# Finding a crystal with a set maximum gap near the Fermi level among point defects in crystals that contain tellurium

Which of 13 point defects in crystals that contain tellurium has a maximum gap near the Fermi level of 0.78 eV, within 0.05 eV? Candidates are calculated one at a time, using LDA in VASP.

The change in volume per atom of every candidate is known from earlier calculations. It is listed below.

```
candidate	crystal structure	defect	change in volume (%)
ZnCdTe2	P-4m2	12.5% Ag	-1.11
Cd3Te2Se	P31m	25% As	-4.05
Cs2TeCl6	Fm-3m	Bi-doped, cell of 36 atoms	-0.21
Ag2SiTeO6	R3	Bi-doped, cell of 40 atoms	2.91
CdTe	zinc blende	Bi-doped, cell of 32 atoms	2.51
ZnCd3Te2Se2	Cmm2	25% As	-0.61
Al2CdTe4	I-4	Hg-doped, cell of 35 atoms	-0.02
Cd4Te2SeS	Pmm2	6.25% Ag	-0.86
Cd6TeSe5	R3	Hg-doped, cell of 24 atoms	0.20
Mg2TeS	P3m1	11.1% Br	0.44
ZnTe	zinc blende	Sb-doped, cell of 32 atoms	-0.27
PbTe	rock salt	6.25% Sb	-0.44
Y2Ni2SiTe	R3m	Hf-doped, cell of 24 atoms	-1.34
```

For point defects in crystals that contain tellurium, change in volume per atom and maximum gap near the Fermi level tend to rise together. Earlier results show a larger change in volume per atom mostly paired with a larger maximum gap near the Fermi level. This steers the choice. Candidate one is Mg2TeS with 11.1% Br. Result: 1.55 eV. That is too high. The next candidate has a smaller change in volume per atom: ZnCdTe2 with 12.5% Ag, at -1.11 %. It gives 0.79 eV. This is the crystal that was looked for. The search took two runs.